## Finding the biaxial strain in the (001) plane at which KLaSn2O6 (P4/mmm) reaches a set volume per atom

The task is to find the biaxial strain in the (001) plane at which KLaSn2O6 (P4/mmm) has a volume per atom of 13.317 Å³, within 0.020 Å³. The runs use PBEsol in GPAW. Results can be obtained for 0, +0.8, +1.6 and +2.4 %, and for no other settings.

Run one is made at +1.6 % and gives 13.620 Å³. Here the value is too high. It is known that stretching a crystal usually gives it more volume, so +0.8 % is chosen next. The run gives 13.465 Å³. The straight line through the last two points meets the target near +0.04 %. Next, then, is 0 %, with 13.316 Å³. Here the result meets the target of 13.317 Å³ within the tolerance, and the search is finished.